## Maximum zone-centre phonon frequency without LO shift across crystals of space group Pmm2: finding a suitable candidate

Using PET-OMat-S+D3(BJ) in UPET, we calculate the maximum zone-centre phonon frequency without LO shift of 10 crystals of space group Pmm2 one by one until we find a value within 20.00 cm⁻¹ of 171.43 cm⁻¹.

The volumes per atom of the candidates, known from earlier calculations, are as follows:

```
candidate,volume per atom (Å³)
Cd8Te7Se,33.91
Hf2BrN2Cl,20.01
Ta2NbSbO10,12.69
Al5Sb3Te3,30.23
ZnHgTeS,26.83
Zn8Te7Se,27.48
YGa2InN4,11.62
Ti2BrN2Cl,17.24
Zr2BrN2Cl,20.41
YSc2InN4,12.41
```

Earlier results for crystals of space group Pmm2 show that those with a larger volume per atom mostly have a lower maximum zone-centre phonon frequency without LO shift. We use this to guide the choice of the next candidate. The calculation for Ta2NbSbO10, our first candidate, returns 858.93 cm⁻¹. That is above the target, so the next candidate should have a larger volume per atom: Cd8Te7Se, whose volume per atom is 33.91 Å³. It gives 171.89 cm⁻¹. That meets the requirement, and this crystal is the one the search was after. The search took two runs.